For Rh (fcc), which share of Rh replaced by Ni brings the density to 8.876 g/cm³? We accept a result within 0.200 g/cm³. Calculations are done with PBE, using VASP 6.6.1. The available settings are 0, 25, 50, 75 and 100 %. No other values can be run.

The first run is at 0 %. It gives 12.172 g/cm³. The first run used the setting at one end of the range, and its value came out too high. Only settings on one side remain, so 50 % is next. It gives 10.708 g/cm³. The value moved the right way. It is still short of the target. At 75 %, further on, it is 9.786 g/cm³. Draw a straight line through the last two points. It hits the target near 100 %. The next run is at 100 % and gives 8.962 g/cm³. That is close enough to 8.876 g/cm³. We stop here.